We search 15 crystals that contain caesium for a minimum direct gap of 1.551 eV, within 0.200 eV, calculating one candidate at a time with PBE in VASP 6.6.1. The table lists the volume per atom of every candidate, taken from earlier calculations.

```
candidate,structure,volume per atom (Å³)
Cs2LiLaBr6,Fm-3m,37.400
Cs4ZrSnI12,R-3m,48.374
CsRbHfCl6,F-43m,32.879
CsCaF3,cubic perovskite,19.262
CsPbI3,I4/mcm,50.806
CsNaPb2F6,R3,20.686
Cs2SnI4Br2,I4/mmm,45.879
Cs2Na2Sb2O5,Cm,25.851
CsCaH3,cubic perovskite,19.763
CsLaAl2As2,Pm,35.114
Cs4PdPtF12,R-3m,21.836
Cs4Sb3As3,Cm,47.355
Cs4NbGaBr12,R-3m,39.264
CsKICl,R3m,45.132
CsCuH4SO5,Cm,13.598
```

Earlier results on crystals that contain caesium point to a trend: where the volume per atom is larger, the minimum direct gap is mostly smaller. This trend guides the choice.

We begin the search with CsKICl and obtain 3.793 eV. That is too high, so we turn to a crystal with a larger volume per atom: CsPbI3, with 50.806 Å³. It gives 1.600 eV. The result lies within the tolerance of the target, which makes this the crystal we seek.